Finding the share of Zr replaced by Al at which ZrHf (WC type) reaches a target volume per atom

We sought the share of Zr replaced by Al at which the volume per atom of ZrHf (WC type) reaches 21.9 Å³, within 0.2 Å³, using SevenNet-0 calculations in SevenNet. Only the settings 0, 25, 50, 75 and 100 % are accessible in the present set of runs.

We started at 75 %, which gives 20.2 Å³. To establish a direction after this too-low value, we calculated at 100 %, obtaining 19.6 Å³. Linear estimation from the last two results places the target near 4 %, so we ran 0 %, which yields 23.0 Å³. At 25 %, the setting closest to the linear estimate of 32 %, the result is 22.0 Å³. This lies within the tolerance, and the search for 21.9 Å³ ended after four runs.